The question is which biaxial strain in the (001) plane brings the density of states near the Fermi level of Ta3Al5 (Pmmm) to 0.463 states/eV per atom, within 0.005 states/eV per atom. It is answered with PBE in VASP. Values are available at -2, -1, 0, +1 and +2 %. Other settings have no entries.

We start at +1 %. This gives 0.529 states/eV per atom. This is too high. One run does not show which way to go, so a second run is made at +2 %. It gives 0.554 states/eV per atom. By a straight line through the last two points, the target lies at about -1.6 %. Nearest setting: -2 %. Result: 0.460 states/eV per atom. The target is met within the tolerance. The search ends after three runs.